We look for the share of S replaced by Se that brings the volume per atom of Cu3AsS4 (P-43m) to 20.649 Å³, allowing a deviation of 0.200 Å³. The runs are r2SCAN calculations carried out in the unnamed plane-wave code. Calculations are available only at 0, 25, 50, 75 and 100 %, so the answer has to be chosen from among these settings.

We begin at 25 % and obtain 18.965 Å³. That lies below the target. To learn which way to move, we add a run at 50 %, which gives 19.769 Å³.

Drawing a straight line through the last two results, we expect the target near 77 %. We therefore run at 75 %, the closest available setting, and obtain 20.597 Å³. With this result inside the tolerance, the search is finished.